Search over pressure for a target mean nearest-neighbour distance in GeTe (R3m)

The target is a mean nearest-neighbour distance of 2.857 Å ± 0.001 Å for GeTe (R3m). The pressure is varied, and each setting is evaluated with PBE in CP2K 2026.2. No settings other than 0, 0.5, 1 and 2 GPa are accessible in the calculations.

The search was started at 2 GPa, where a value of 2.848 Å was obtained. It is known that pressure usually brings the atoms closer together. Because the current value is too low, 0.5 GPa was chosen next, and it yielded 2.857 Å. This is within the tolerance of the target, and the search was ended after two runs.